Search among crystals that contain nitrogen for a crystal with the wanted minimum direct gap

The goal is a minimum direct gap of 1.14 eV, with a tolerance of 0.07 eV. We go through 11 crystals that contain nitrogen one at a time and calculate the minimum direct gap with LAK in VASP. The crystal structures come from a prior relaxation with PBEsol. The table below lists the known mean atomic mass for every candidate.

```json
[
  {"candidate": "GaIn4N5", "structure": "R-3m", "mean atomic mass (u)": 59.90},
  {"candidate": "InAlN2", "structure": "Cmmm", "mean atomic mass (u)": 42.45},
  {"candidate": "AlGa6InN8", "structure": "Cm", "mean atomic mass (u)": 42.01},
  {"candidate": "Sc2InN3", "structure": "C2/m", "mean atomic mass (u)": 41.13},
  {"candidate": "YGaIn2N4", "structure": "P3m1", "mean atomic mass (u)": 55.54},
  {"candidate": "Si2GeN4", "structure": "Imma", "mean atomic mass (u)": 26.40},
  {"candidate": "YGaInN3", "structure": "C2/m", "mean atomic mass (u)": 52.58},
  {"candidate": "GaN", "structure": "R-3m", "mean atomic mass (u)": 41.87},
  {"candidate": "Si5CN8", "structure": "I-4", "mean atomic mass (u)": 18.89},
  {"candidate": "Sc2GaN3", "structure": "I4/mmm", "mean atomic mass (u)": 33.61},
  {"candidate": "Sc3AlN4", "structure": "R-3m", "mean atomic mass (u)": 27.23}
]
```

For crystals that contain nitrogen, earlier results indicate that the mean atomic mass and the minimum direct gap mostly move in opposite directions. The search therefore picks candidates by their mean atomic mass. A calculation on InAlN2 opens the search and returns 2.85 eV. This is too high, so the next candidate has a higher mean atomic mass: GaIn4N5, at 59.90 u. It gives 1.12 eV. With this result, the crystal matches the target, and the search finishes.